For Cu2AuPd6Sn3 (Pmmm), I'm looking for the biaxial strain in the (010) plane that gives a density of 11.581 g/cm³ ± 0.007 g/cm³, using HSE06 in the unnamed code. Calculations were possible at -2.25, -1.5, -0.75 and 0 %, and at no other settings.

Run 1 at 0 % comes out at 11.485 g/cm³. Stretching a crystal usually lowers its density. Given that the value is too low, -0.75 % is the sensible next setting, and it gives 11.534 g/cm³. A straight line through the last two runs reaches the target at about -1.47 %. The nearest available setting is -1.5 %, which gives 11.578 g/cm³. Close enough to the target of 11.581 g/cm³. Done after three runs.